Using PBEsol in Quantum ESPRESSO 7.5, we search for the biaxial strain in the (11-20) plane that brings the volume per atom of SiC (wurtzite) to 10.07 Å³, accepting any result within 0.03 Å³. The setup allows runs at -1.6, -0.8, 0, +0.8 and +1.6 % only, and nothing in between.

Our first calculation was done at 0 %. It gives 10.34 Å³. Our current value was too high. Physics helps here: stretching a crystal usually gives it more volume. That fixes the side of the next setting, -1.6 %, and the run there gave 10.07 Å³. The value is within the tolerance, and we stopped the search at this point, after two runs in total.